Looking among crystals that contain silicon for one with the wanted band gap

We want to find, among 13 crystals that contain silicon, one with a band gap of 2.152 eV, give or take 0.300 eV. I calculate the band gap with mBJ in VASP for one candidate after the other. I should mention that the geometries were relaxed with r2SCAN before these calculations were done.

We already know the mean atomic mass of all the candidates. They are listed here:

\begin{tabular}{lr}
\hline
candidate & mean atomic mass (u) \\
\hline
Si2GeO6 (C222) & 25 \\
Si3Ge5Sn2C10 (C2) & 40 \\
SiGe2SnO8 (Imm2) & 35 \\
Cd2SiGeAs4 (I-4) & 78 \\
BaHfSi3O9 (P-6c2) & 39 \\
SiGeO4 (P6\_3mc) & 27 \\
SiSn (wurtzite) & 73 \\
TiSi2O6 (C2) & 22 \\
SiO2 (C222\_1) & 20 \\
Zr2SiGeO8 (Pmmm) & 34 \\
BeAl2SiAs4 (I-42m) & 49 \\
KAlSiO4 (P6\_3) & 23 \\
Al2SiO5 (Cmcm) & 20 \\
\hline
\end{tabular}

Earlier results for crystals that contain silicon show that those with a higher mean atomic mass mostly have a smaller band gap, so I used that to guide the choice.

The first candidate was SiO2, with a band gap of 8.986 eV. The result lies above the target. The next candidate was SiSn, with a higher mean atomic mass of 73 u, and it gave 0.725 eV. The result lies below the target. The next candidate was Si3Ge5Sn2C10, with a lower mean atomic mass of 40 u, and it gave 2.069 eV. With 2.069 eV, Si3Ge5Sn2C10 meets the target of 2.152 eV. In all, this took three runs.